### Exercise: choosing among crystals that contain phosphorus by shear modulus

Exercise: which of 12 crystals that contain phosphorus has a shear modulus of 89.2 GPa, within 2.0 GPa? The shear modulus is calculated with PBEsol in VASP, one candidate at a time. Start from volume per atom, known for each candidate from earlier calculations.

\begin{tabular}{lrr}
\hline
candidate & structure & volume per atom (Å³) \\
\hline
Al2In3P5 & R3m & 23.343 \\
Mg3Si2GeP3N3 & P31m & 16.028 \\
Ga4As3P & Amm2 & 21.994 \\
SrCd2P2 & P-3m1 & 23.179 \\
Al2B2AsP3 & Amm2 & 16.262 \\
AlGa3SbAs2P & Pm & 23.415 \\
Ga2Sb2As3P & Pm & 25.614 \\
GaIn3P4 & P-4m2 & 23.990 \\
CdP2O6 & P-31m & 9.762 \\
Al5As3P2 & I-4m2 & 21.899 \\
Ga4SbAs2P & I-42m & 23.301 \\
YP & zinc blende & 30.128 \\
\hline
\end{tabular}

For crystals that contain phosphorus, earlier results show that those with a larger volume per atom mostly have a lower shear modulus, so the choice follows volume per atom.

First, Ga4As3P. Its shear modulus comes out as 45.5 GPa.

This is too low, so a crystal with a smaller volume per atom comes next: Mg3Si2GeP3N3, with a volume per atom of 16.028 Å³. It gives 42.9 GPa.

With Mg3Si2GeP3N3, the result departs from the target despite the rule of thumb. Volume per atom is therefore not everything, and we proceed. Since the value is too low, CdP2O6 follows, its volume per atom being smaller at 9.762 Å³. It yields 89.8 GPa.

The search ends here: this crystal is the one sought, after three runs.